# AlBN2 (P3m1): solving for the biaxial strain in the (0001) plane that yields a given volume per atom

The question here is at which biaxial strain in the (0001) plane the volume per atom of AlBN2 (P3m1) reaches 7.90 Å³, within 0.02 Å³. We answer it with PBEsol calculations in VASP 6.6.1. The set of settings that can be run is fixed to -3, -2, -1 and 0 %.

Our first setting is 0 %, which gives 8.18 Å³.

The result so far is too high. Since stretching a crystal usually gives it more volume, the next run moves to −2 %, which gives 7.90 Å³. The result falls within the tolerance, which completes the search.